## Exercise: finding a wanted mean nearest-neighbour distance among crystals of space group P3m1 that contain nitrogen

Exercise: search 14 crystals of space group P3m1 that contain nitrogen for a mean nearest-neighbour distance of 1.653 Å. The tolerance is 0.010 Å. We calculate one candidate at a time with SevenNet-l3i5 in SevenNet 0.13.0.

Each candidate's mean atomic mass is given below. These values are known before the search begins.

```
candidate,mean atomic mass (u)
TaMoN,97.0
ZnPbPN,79.4
HfSi2CN2,45.8
HfVCN,63.9
AlBN2,16.5
CrW7N8,90.7
Zr3WMo2N6,61.1
Hf2TiCN2,74.1
Al5InN6,27.8
In2AsN,79.6
CrMo7N8,52.2
HfTaCN,96.4
HfNbCN,74.4
Zr3VMo2N6,50.0
```

Earlier results for crystals of space group P3m1 that contain nitrogen show a trend. Those with a higher mean atomic mass mostly have a larger mean nearest-neighbour distance. We use this to guide the choice.

The search begins with In2AsN, which gives 2.328 Å. The result exceeds the target. The next candidate should have a lower mean atomic mass. We take AlBN2, whose mean atomic mass is 16.5 u, and obtain 1.659 Å. The result agrees with the target 1.653 Å within the tolerance. The search ends with this crystal after two runs.